Objective: find the biaxial strain in the (001) plane at which the density of InP (zinc blende) reaches 4.789 g/cm³, within 0.006 g/cm³. Method: Vashishta calculations in LAMMPS. Runs are available only at the following settings: -1, 0, +1 and +2 %.

Run 1 at -1 %: 4.835 g/cm³.

The current value is too high. Since stretching a crystal usually lowers its density, the next run uses 0 %. It gives 4.792 g/cm³. The target of 4.789 g/cm³ is met within tolerance, and the search stops here.